The question is at which biaxial strain in the (001) plane the in-plane stress of CrW3C2N2 (Fmm2) reaches −11.5 GPa, within 2.0 GPa. Calculations with PBEsol in the unnamed plane-wave code answer it. Calculations are available only at -2.4, -1.2, +1.2 and +2.4 %.

A first calculation at −2.4 % gives −24.1 GPa. Since more stretching needs more tensile stress and the present value is too low, +1.2 % is the natural next setting. It yields 10.6 GPa. A linear estimate from the last two runs puts the target near −1.1 %. The closest setting available is −1.2 %, which gives −11.6 GPa. This lies within the tolerance, and the search ends after three runs.